Target: a formation energy of -1.778 eV/atom, with a tolerance of 0.070 eV/atom, from a pool of 10 crystals of space group Cmmm. We calculate candidates one by one with PBE in CP2K. Earlier calculations provide the volume per atom for every candidate, listed in the following table.

```
candidate  volume per atom (Å³)
InPO4                    10.456
ScTaO4                   12.017
Mg4TeSeS2                21.412
GeSnSe4                  26.969
NbWSe4                   22.797
TiGe2SnO8                10.860
W2MoS8O                  26.814
GeSnS4                   22.601
GeSnTe4                  34.455
TaMo                     16.826
```

The choice follows a trend seen for crystals of space group Cmmm. Earlier results show that a larger volume per atom mostly comes with a higher formation energy.

For W2MoS8O, the first candidate, the formation energy is -0.131 eV/atom. Above the target, so a smaller volume per atom is next: TaMo with 16.826 Å³. Result: -0.110 eV/atom. The result for TaMo moved away from the target, against the rule of thumb, so volume per atom is not all that counts. We continue. Since that is too high, we choose TiGe2SnO8, with a smaller volume per atom of 10.860 Å³, and obtain -1.818 eV/atom. This is the crystal we were after, found after three runs.